In this part I wanted to find out at which biaxial strain in the (010) plane the volume per atom of Ba3HfTi2O9 (Amm2) reaches 13.77 Å³, within 0.02 Å³. To answer this I ran calculations with PET-OMat-S in UPET. The settings available to me were -2.25, -1.5, -0.75 and 0 %, and no others.

I started at 0 % and got 14.08 Å³.

Because stretching a crystal usually gives it more volume, and my value was too high, I tried -0.75 % next and obtained 13.92 Å³.

The straight line through the two most recent points meets the target at about -1.45 %, so I chose -1.5 % as the nearest possible setting. This gave 13.77 Å³.

The result is within the tolerance, which ended the search after three runs.